Locating the pressure at which Ti2O (CdI2 type) attains a target mean nearest-neighbour distance

This study identifies, by calculation, the pressure required for the mean nearest-neighbour distance of Ti2O (CdI2 type) to equal 2.1478 Å within 0.0020 Å. All runs use GFN1-xTB as implemented in tblite 0.8.0. No settings other than 0, 2, 4 and 6 GPa were included in the calculations.

Starting at 0 GPa, we obtain 2.1618 Å.
The result to date is too high. It is established that pressure usually brings the atoms closer together, so the search continues with 4 GPa, for which a value of 2.1449 Å is obtained.
The results at 0 GPa and 4 GPa bracket the target. A run at 2 GPa, lying between the two, returns 2.1531 Å.
No admissible setting is found: 2 GPa and 4 GPa are neighbouring settings whose results bracket 2.1478 Å, but neither lies within the tolerance. The nearest result, 2.1449 Å, is obtained with 4 GPa, and a straight line between the two results reaches the target at about 3.3 GPa.